Among 12 films with (11-20) faces that contain oxygen, we seek one whose electron affinity is 5.372 eV, within 0.200 eV. Calculations with PBE in VASP check the candidates one at a time. Past calculations have worked out the band gap for each of these crystals. The table below collects them.

| candidate | crystal structure | film | band gap (eV) |
|---|---|---|---|
| Mg3ZnO4(11-20) | P3m1 | 6.6 Å | 2.338 |
| LiBiO3(11-20) | R-3c | 8.2 Å | 0.174 |
| MgSnO3(11-20) | R-3 | 10.7 Å | 1.270 |
| Sr2SO(11-20) | R-3m | 7.9 Å | 2.230 |
| MgBeO2(11-20) | P3m1 | 7.6 Å | 3.389 |
| Li2TaSbO6(11-20) | R-3 | 10.4 Å | 2.231 |
| RbScO2(11-20) | P6_3/mmc | 4.9 Å | 1.788 |
| Mg2ZnCdO4(11-20) | P3m1 | 5.0 Å | 1.740 |
| Al2O3(11-20) | R-3c | 9.6 Å | 3.222 |
| YScO3(11-20) | P3m1 | 7.1 Å | 2.876 |
| LiO(11-20) | P6_3/mmc | 7.9 Å | 1.870 |
| LaAgO2(11-20) | P6_3/mmc | 3.8 Å | 2.733 |

Earlier results for films with (11-20) faces that contain oxygen show a pattern. Those with a larger band gap mostly have a smaller electron affinity. This guides the choice of the next candidate. The first candidate is YScO3(11-20). Its electron affinity comes out at 1.641 eV. To bring the value up, we need a smaller band gap. MgSnO3(11-20) has 1.270 eV and gives 5.467 eV. That is close enough to 5.372 eV. The search among the crystals ends here.